I searched for the share of Se replaced by Te at which the lattice parameter b of Zn3HgSe4 (Cm) comes to 4.055 Å, with a tolerance of 0.010 Å, running PBEsol in VASP. The only settings I can do runs at are 0, 25, 50, 75 and 100 %.

First I tried 25 %. That gives 4.142 Å. This is above the target, but one run isn't enough to know where to go, so the second run was at 0 %, giving 4.057 Å. This one is on target: 0 % gives 4.057 Å. In total I needed two runs.